This search examines 14 elemental crystals for a Young's modulus of 80.12 GPa, with a tolerance of 20.00 GPa. Each candidate is calculated individually with MEAM, using LAMMPS. For each candidate, the mean nearest-neighbour distance is available from earlier calculations. The values are as follows.

| candidate | structure | mean nearest-neighbour distance (Å) |
|---|---|---|
| Ir | hcp | 2.7108 |
| Ir | fcc | 2.7153 |
| Cu | fcc | 2.5550 |
| Li | fcc | 3.1092 |
| Pd | P6_3/mmc | 2.7450 |
| Zr | P6/mmm | 3.0012 |
| Pd | fcc | 2.7500 |
| Al | P6_3/mmc | 2.8445 |
| Co | hcp | 2.4980 |
| Mg | bcc | 3.0954 |
| Cr | bcc | 2.4950 |
| Si | P6_3/mmc | 2.3490 |
| Co | fcc | 2.5007 |
| C | diamond | 1.5400 |

Among elemental crystals, a larger mean nearest-neighbour distance has in earlier results mostly gone with a lower Young's modulus, and the selection is guided accordingly. The first calculation, for Ir (fcc), gives 561.71 GPa. The value is above the target. A larger mean nearest-neighbour distance is therefore sought, and Li (3.1092 Å) is calculated next, giving 14.75 GPa. A linear estimate from the last two results places the target near a mean nearest-neighbour distance of 3.0621 Å. The nearest remaining candidate is Mg, with 3.0954 Å, which yields 48.06 GPa. This is too low, so a crystal with a smaller mean nearest-neighbour distance is taken next. The choice is Zr, with a mean nearest-neighbour distance of 3.0012 Å, and it gives 72.14 GPa. This result matches the target within the tolerance, so the crystal is the one being looked for. The search required four runs.